Which of these 10 crystals that contain selenium has a band gap of 1.068 eV, within 0.060 eV? The band gap is calculated with HSE06@PBE in GPAW, one candidate at a time. The structures used here come from an earlier relaxation with r2SCAN.

The table below gives the known mean atomic mass of each candidate.

\begin{tabular}{lrr}
\hline
candidate & structure & mean atomic mass (u) \\
\hline
GaInSeS & Pmn2\_1 & 73.89 \\
K6NbSbSe8 & R3 & 67.56 \\
Cs4Te5Se & Cm & 124.86 \\
Zn3CdTeSeS2 & Cm & 72.41 \\
Bi4Se4ICl3 & Pm & 115.42 \\
Ca3Zn2CdSe3S3 & P31m & 58.04 \\
Zn3SeS2 & Cm & 56.54 \\
LiAsSe2 & Cc & 59.95 \\
K2SeBr3Cl3 & R3m & 55.91 \\
Mg3Se2S & I-4m2 & 43.82 \\
\hline
\end{tabular}

In earlier results for crystals that contain selenium, the ones with a higher mean atomic mass have mostly had a smaller band gap. We use this to pick the next candidate. The search begins with Zn3SeS2, at 2.792 eV. That is too high, so next comes a crystal with a higher mean atomic mass: Bi4Se4ICl3, at 115.42 u. It gives 2.142 eV. The result is above the target, so the next candidate should have a higher mean atomic mass. Cs4Te5Se, with 124.86 u, comes out at 1.092 eV. This is the crystal the search was after, found after three runs.